# Determination of the share of Hf replaced by Zr required for a target mean nearest-neighbour distance in Hf3TiTe8 (P2/m)

Calculations at the PBE+D3(BJ) level with VASP were used to find the share of Hf replaced by Zr for which the mean nearest-neighbour distance of Hf3TiTe8 (P2/m) equals 2.8326 Å to within 0.0005 Å. Runs can be performed only at the settings 0, 33.3, 66.7 and 100 %, and no intermediate values are accessible.

The first calculation, performed at 100 %, yielded 2.8390 Å. The first run sat at the edge of the available settings and exceeded the target. The search therefore moved inward to 66.7 %, where the result was 2.8327 Å. Agreement within the tolerance was thereby reached after two runs, and the search was ended.